Goal: find which of 12 films that contain selenium has an ionisation energy of 3.1 eV, within 0.1 eV. Candidates are calculated one at a time with PBEsol in Quantum ESPRESSO. Known mean nearest-neighbour distance of the candidates, from earlier calculations:

```
candidate	crystal structure	film	mean nearest-neighbour distance (Å)
Sb4Te3Se3(110)	P-1	7.0 Å	2.69
Cd3Te2Se(010)	Imm2	20.2 Å	2.69
Mg2SeS(11-20)	R-3m	7.5 Å	2.48
Cd2HgSe2S(100)	Imm2	4.3 Å	2.52
Cd5Se2S3(11-20)	R3m	6.3 Å	2.50
InCuSe2(110)	I-42d	4.1 Å	2.42
Hg5Se2S3(11-20)	R3m	4.2 Å	2.47
ZnCd3Se4(11-20)	P3m1	4.2 Å	2.49
Rb2Se(111)	antifluorite	13.8 Å	3.44
Pb3SeS2(110)	I4/mmm	6.0 Å	2.70
ZnCd4Se2S3(100)	Imm2	4.1 Å	2.40
Cd3TeSe2(11-20)	P3m1	4.4 Å	2.60
```

Earlier results for films that contain selenium show that those with a larger mean nearest-neighbour distance mostly have a lower ionisation energy. This guides the choice.

We start with Cd5Se2S3(11-20). Its ionisation energy comes out as 5.8 eV. The result is above the target, so the next candidate has a larger mean nearest-neighbour distance. Rb2Se(111), at 3.44 Å, gives 3.1 eV. That matches the target of 3.1 eV, so this crystal is the one sought. The search ends after two runs.